The 8 films with (110) faces considered here are calculated one at a time with optB88-vdW in SIESTA, until one gives a net spin moment per atom of 0.65 μB within 0.07 μB. All structures used here had first been relaxed with PBEsol. The table below lists the density of states near the Fermi level for each candidate, taken from earlier calculations.

```
candidate,crystal structure,film,DOS within 0.2 eV of the Fermi level (states/eV per atom)
MnFeNiPd(110),P4mm,5.7 Å,0.79
TiVGe4(110),F222,8.5 Å,0.60
CrCo2Si(110),Heusler,7.9 Å,1.01
Fe2NiPt(110),Pmmm,4.2 Å,1.10
CoPd(110),Pmmm,4.2 Å,0.96
CoNi2Cu2(110),I4/mmm,7.0 Å,0.94
CdCoIrSi(110),P4mm,8.0 Å,0.70
FeNiPt2(110),Pmmm,8.6 Å,1.08
```

Within films with (110) faces, earlier work shows that a larger net spin moment per atom is mostly found together with a higher density of states near the Fermi level, and candidates are chosen accordingly. The search begins with CoNi2Cu2(110), which gives 0.56 μB. The result falls short of the target. The next candidate is therefore CrCo2Si(110), whose density of states near the Fermi level is higher at 1.01 states/eV per atom, and it yields 0.64 μB. With the target of 0.65 μB met within the tolerance, the search ends here, after two runs, with this crystal.